Search for a target Debye temperature among crystals of space group C2/m

Among 12 crystals of space group C2/m, one with a Debye temperature of 473.97 K within 20.00 K is sought. Candidates are calculated one after another using PET-OMat-S in UPET. The mean nearest-neighbour distance of every candidate is known from earlier calculations and is given in the following table.

```
candidate  mean nearest-neighbour distance (Å)
CrMo3N2                                  2.038
Hf5NbN6                                  2.234
VCrB2                                    1.978
Au2As2P                                  2.389
NbW4                                     2.747
Sc5Al2N7                                 2.159
NiSnP2O8                                 1.621
WSi3O8                                   1.821
Zr5Hf2N7                                 2.264
TaNb3C4                                  2.237
ZrNbN2                                   2.229
TaNbRe2                                  2.760
```

Earlier results for crystals of space group C2/m show that those with a larger mean nearest-neighbour distance mostly have a lower Debye temperature. This trend guides the choice of candidates.

Sc5Al2N7 is taken first and gives 878.48 K. The value lies above the target. The search therefore moves to NbW4, with a larger mean nearest-neighbour distance of 2.747 Å, and obtains 339.97 K. Since the result is too low, Au2As2P is chosen next for its smaller mean nearest-neighbour distance (2.389 Å). Its calculation yields 188.27 K. Contrary to the guide, the result for Au2As2P lies further from the target. The mean nearest-neighbour distance alone does not decide the outcome, so the search proceeds. A result below the target calls for a crystal with a smaller mean nearest-neighbour distance. The next candidate, Hf5NbN6 (2.234 Å), gives 463.06 K. The result matches the target of 473.97 K within the tolerance, so this is the crystal that was looked for.